The aim is to find the biaxial strain in the (0001) plane at which the minimum direct gap of Sc2AlInO6 (R3) reaches 3.660 eV, within 0.020 eV. This is determined from PBEsol calculations in FLEUR. All structures had previously been relaxed with LDA. Results can be obtained for 0, +0.5, +1 and +1.5 %, and for no setting in between or beyond.

The first run, at 0 %, gives 3.769 eV. The first run used the setting at one end of the range. Its value was too high. Only settings on one side are left, so +1 % is next. It gives 3.547 eV. A straight line through the last two runs reaches the target at about +0.49 %. The nearest available setting is +0.5 %, which gives 3.658 eV. With this result the target of 3.660 eV is met within the tolerance, after three runs in total.

Runs described in this section are collected below in the order they were carried out.

```
strain (%)  minimum direct gap (eV)
0                             3.769
1                             3.547
0.5                           3.658
```